## Selecting a crystal from crystals of space group R3m by its minimum optical phonon frequency

The task is to find, among 13 crystals of space group R3m, a crystal with a minimum optical phonon frequency of 69.2 cm⁻¹ to within 6.0 cm⁻¹. Each candidate is calculated in turn with PBE in VASP. For each candidate, the volume per atom has already been calculated, and these values are collected in the following table.

| candidate | volume per atom (Å³) |
|---|---|
| Zn5TeSeS3 | 22.6 |
| Al2In3As2P3 | 25.3 |
| MgSiN2 | 11.1 |
| CdSnSb2 | 36.3 |
| ScAlN2 | 12.6 |
| Y2Pt2SbP | 22.6 |
| In5SbAsP3 | 29.0 |
| CsScPBr | 30.3 |
| Zr2Co2SbAs | 17.8 |
| Zn4CdSeS4 | 21.9 |
| SnSb7 | 31.6 |
| Al4GaP5 | 20.9 |
| Cd4HgS5 | 26.3 |

The choice of candidates was guided by earlier results for crystals of space group R3m, in which a larger volume per atom mostly came with a lower minimum optical phonon frequency.

For the first candidate, Zr2Co2SbAs, the calculation gives 129.7 cm⁻¹.

With the result too high, the search moves to Cd4HgS5, whose volume per atom of 26.3 Å³ is larger, and obtains 22.8 cm⁻¹.

To raise the result, we choose a crystal with a smaller volume per atom, Al4GaP5 at 20.9 Å³, which gives 67.2 cm⁻¹.

Its value matches the target of 69.2 cm⁻¹ within the tolerance, so this crystal is the one the search was looking for.